The question for this part of the work was at what pressure the mean nearest-neighbour distance of MoP (WC type) comes to 2.414 Å, within 0.001 Å. We answered it with PET-OMAD-S calculations in UPET. The calculations could only be carried out at 0, 2, 4, 6 and 8 GPa, so the answer has to be read from these settings.

The first run, at 0 GPa, gave 2.438 Å.

Since pressure usually brings the atoms closer together, and the value found so far was too high, the search shifted to 2 GPa, where the result was 2.432 Å.

Drawing a straight line through the two most recent results puts the target near 8.0 GPa. We therefore chose 8 GPa, which is as close as the settings allow, and found 2.413 Å.

That is close enough to the target of 2.414 Å, and no further runs were needed.